This section determines the share of W replaced by Mo at which WO3 (P6/mmm) attains a maximum zone-centre vibration frequency of 987.00 cm⁻¹, with a tolerance of 3.00 cm⁻¹. All runs use r2SCAN in the unnamed plane-wave code. Calculations can be run only at the settings 0, 33.3, 66.7 and 100 %.

The search starts at 100 %, where the value is 926.88 cm⁻¹. The opening run sat at one end of the range of settings. Its value is too low. This leaves only the settings on one side. The search continues with 33.3 %, which yields 978.85 cm⁻¹. The target is still ahead. The next setting, 0 %, gives 987.56 cm⁻¹. With this result the target is met within the tolerance. In total the search took three runs.